# What pressure gives Al5InN6 (P3m1) the wanted lattice parameter a

I search for the pressure that gives Al5InN6 (P3m1) a lattice parameter a of 3.0954 Å (tolerance 0.0040 Å), calculating with SCAN in VASP 6.6.1. The settings available to me are 0, 5, 10, 15 and 20 GPa, and no others.

Starting point: 0 GPa, giving 3.1647 Å. Pressure usually shortens the lattice parameters. With the current value too high, that points me to 10 GPa, and the run there gives 3.1160 Å. Taking the last two points as a straight line puts the target at roughly 14.2 GPa, so I go to 15 GPa, the nearest setting. It gives 3.0951 Å. The result matches the target of 3.0954 Å closely enough, so I end the search.